### Finding a suitable surface energy among films with (110) faces

The question was which of 12 films with (110) faces would reach a surface energy of 0.803 J/m², to within 0.050 J/m². To answer it, the surface energy was calculated for one candidate after another with PBE, using Quantum ESPRESSO. The following table gives the mean nearest-neighbour distance of the candidates, which had been calculated earlier.

| candidate | crystal structure | film | mean nearest-neighbour distance (Å) |
|---|---|---|---|
| K2InTl(110) | F-43m | 5.8 Å | 3.202 |
| ScInN2(110) | P4/mmm | 4.6 Å | 2.200 |
| CoGe(110) | CsCl type | 4.1 Å | 2.495 |
| SrCa2F6(110) | Immm | 6.5 Å | 2.379 |
| Sn4PbTe5(110) | I4/mmm | 12.9 Å | 3.024 |
| ZnBeO2(110) | I-42d | 6.1 Å | 1.675 |
| CaO(110) | rock salt | 6.8 Å | 2.243 |
| AlSb(110) | zinc blende | 17.6 Å | 2.684 |
| ZnNi(110) | P4/mmm | 11.5 Å | 2.493 |
| AlAs(110) | zinc blende | 16.2 Å | 2.468 |
| Cu3Pt(110) | Pmmm | 8.7 Å | 2.583 |
| InBi(110) | zinc blende | 4.8 Å | 2.931 |

Earlier results showed a trend for films with (110) faces: those with a larger mean nearest-neighbour distance mostly had a lower surface energy. This guided which candidate was tried. I started with InBi(110), which gave 0.215 J/m². This was too low, so a crystal with a smaller mean nearest-neighbour distance was chosen next: AlAs(110), whose mean nearest-neighbour distance was 2.468 Å. It gave 0.709 J/m². A linear estimate based on the last two results gave a mean nearest-neighbour distance of about 2.380 Å. The closest remaining candidate, SrCa2F6(110) at 2.379 Å, gave 0.339 J/m². Contrary to the rule of thumb, the result for SrCa2F6(110) was further from the target. So the mean nearest-neighbour distance was not all that counted, and I carried on with the search. To bring the value up, a candidate with a smaller mean nearest-neighbour distance was needed. The choice was ScInN2(110), at 2.200 Å, and its result was 0.851 J/m². Since this was close enough to 0.803 J/m², this crystal was the one looked for and the search ended after four runs.